# Tuning the mean nearest-neighbour distance of Ti2Al2RhRu3 (P4/mmm) through the biaxial strain in the (001) plane

At which biaxial strain in the (001) plane does the mean nearest-neighbour distance of Ti2Al2RhRu3 (P4/mmm) come to 2.5884 Å, within 0.0020 Å? Calculations with PBE in VASP answer this. The data set covers -2, -1, 0, +1 and +2 % and no intermediate settings.

Starting at 0 % gives a value of 2.5995 Å. So far the result is too high, and stretching a crystal usually moves its atoms apart. This points to -2 % as the next setting. It gives 2.5774 Å.

A straight line through the last two runs reaches the target at about -1.0 %. The nearest available setting is -1 %, which gives 2.5876 Å. With the target of 2.5884 Å met within the tolerance, the search ends.

Below is a record of each run described so far, listed in the order in which it was carried out.

| strain (%) | mean nearest-neighbour distance (Å) |
|---|---|
| 0 | 2.5995 |
| -2 | 2.5774 |
| -1 | 2.5876 |